Finding the biaxial strain in the (11-20) plane at which Sc2Ge2Te5 (P-3m1) reaches a target density

Question: at which biaxial strain in the (11-20) plane does the density of Sc2Ge2Te5 (P-3m1) reach 5.737 g/cm³, within 0.009 g/cm³? Calculations with rev-vdW-DF2 in VASP 6.6.1 answer it. Runs are possible only at -1, -0.5, 0, +0.5 and +1 %.

We start at 0 % and get 5.646 g/cm³. The value so far is too low. Since stretching a crystal usually lowers its density, the next run uses -1 %. It gives 5.733 g/cm³. That is within the tolerance. The search ends after two runs.